We search for the volume per atom that sets the pressure of C (diamond) to −28 GPa within 2 GPa. Each run uses r2SCAN+D4 in the unnamed plane-wave code. Calculations are available only at 5.445, 5.672, 5.785, 5.899 and 6.012 Å³.

The initial setting is 5.445 Å³. It yields 15 GPa.

The current result is too high. It is known that a smaller volume means a higher pressure. This points to 5.672 Å³, which yields −5 GPa.

A linear estimate from the last two runs points to about 5.93 Å³. We run the closest available setting, 5.899 Å³. This yields −20 GPa.

The last two runs define a straight line. This line meets the target at about 6.02 Å³. We use 6.012 Å³, the nearest available setting, and obtain −28 GPa.

It matches −28 GPa within the tolerance. The search ends after four runs.